Searching among sheets that contain antimony for a chosen ionisation energy

Among 9 sheets that contain antimony, the task is to identify a crystal whose ionisation energy equals 6.27 eV within 0.05 eV. Each candidate in turn is calculated with rev-vdW-DF2 in CP2K 2026.2. The mean nearest-neighbour distance of each candidate, known from earlier calculations, is listed in the table below.

```
candidate,form,mean nearest-neighbour distance (Å)
AlCuSb4Te8,2 layers,2.9218
YGeSbSe4,single layer,2.7190
InGeSbSe4,single layer,2.7428
BiSbS3,single layer,2.6869
SnSb2Te4,single layer,3.1045
GeSb2Te4,single layer,3.0144
GeBiSbSe4,single layer,2.7851
BiSbTe3,3 layers,3.1154
SbSBr,single layer,2.8060
```

Earlier results suggest a useful rule for sheets that contain antimony: where the mean nearest-neighbour distance is larger, the ionisation energy is mostly lower. The search followed this rule in choosing candidates. As a starting point, BiSbTe3 is calculated, giving an ionisation energy of 5.08 eV. As this is below the target, the next candidate is AlCuSb4Te8, whose mean nearest-neighbour distance of 2.9218 Å is smaller. Its calculation yields 3.60 eV. For AlCuSb4Te8, the value moved away from the target rather than towards it. The mean nearest-neighbour distance therefore does not determine the outcome on its own, and the search goes on. With the result too low, BiSbS3 is chosen next for its smaller mean nearest-neighbour distance of 2.6869 Å. It gives 6.25 eV. Since this lies within the tolerance, the crystal in question is the one sought, and the search stops after three runs.